Target: a maximum zone-centre phonon frequency without LO shift of 90.70 cm⁻¹, within 7.00 cm⁻¹, among 8 elemental crystals. Candidates are computed in turn with AM05 in SIESTA 5.4.2. The mean nearest-neighbour distance of every candidate is known from earlier calculations and listed below.

| candidate | structure | mean nearest-neighbour distance (Å) |
|---|---|---|
| Si | diamond | 2.360 |
| Cu | P6_3/mmc | 2.507 |
| Y | hcp | 3.501 |
| Ge | P6_3/mmc | 2.477 |
| Tl | hcp | 3.407 |
| Rh | P6_3/mmc | 2.674 |
| Lu | hcp | 3.341 |
| Te | P3_221 | 2.941 |

For elemental crystals, earlier results suggest that the maximum zone-centre phonon frequency without LO shift is mostly lower where the mean nearest-neighbour distance is larger, so the choice follows the mean nearest-neighbour distance.

The search starts with Rh, which gives 255.46 cm⁻¹. This is too high. The next candidate should have a larger mean nearest-neighbour distance. Lu, at 3.341 Å, gives 124.29 cm⁻¹. The result is too high. Next comes Tl, whose mean nearest-neighbour distance is larger (3.407 Å). It gives 85.91 cm⁻¹. That matches the target of 90.70 cm⁻¹, so this is the crystal sought, found after three runs.